# Finding the biaxial strain in the (001) plane at which ZrO2 (P4_2/nmc) reaches a chosen mean nearest-neighbour distance

We want to find the biaxial strain in the (001) plane at which ZrO2 (P4_2/nmc) has a mean nearest-neighbour distance of 2.1103 Å, within 0.0020 Å. The runs are done with PBEsol, using VASP 6.6.1. It is worth stating the constraint explicitly: the only settings available for runs are 0, +1.2, +2.4 and +3.6 %.

At 0 %, the starting point, the result is 2.0768 Å. The value so far is too low. Since stretching a crystal usually moves its atoms apart, the next setting should lie on the side this indicates, and so we take +2.4 %, which gives 2.0988 Å. A linear estimate from the last two runs puts the target at roughly +3.7 %. The nearest setting is +3.6 %, which gives 2.1095 Å. With this the target of 2.1103 Å is reached within the tolerance, and the search ends after three runs.

For reference, all of these runs are collected here in the order they were carried out.

| strain (%) | mean nearest-neighbour distance (Å) |
|---|---|
| 0 | 2.0768 |
| 2.4 | 2.0988 |
| 3.6 | 2.1095 |